### Finding the strain along [010] under uniaxial stress that gives BaCaHf2O6 (Pm) a chosen band gap

This section asks what strain along [010] under uniaxial stress brings the band gap of BaCaHf2O6 (Pm) to 5.274 eV. A tolerance of 0.005 eV applies, and the calculations use HSE06@PBE in GPAW. The crystal structures were relaxed beforehand with PBEsol. No settings other than 0, +0.75, +1.5 and +2.25 % can be run.

The first setting tried is 0 %. It gives 5.328 eV.

The opening run, at an outermost setting, returned a value above the target. All remaining candidates lie on one side of it. The search continues with +0.75 %, which gives 5.302 eV.

The last two runs define a straight line that meets the target at roughly +1.56 %. The setting +1.5 % lies closest to this. It gives 5.273 eV.

With this value the target is reached within the tolerance. The search is complete.

For reference, the runs are listed below. The order follows the sequence of the calculations.

```
strain (%)  band gap (eV)
0                   5.328
0.75                5.302
1.5                 5.273
```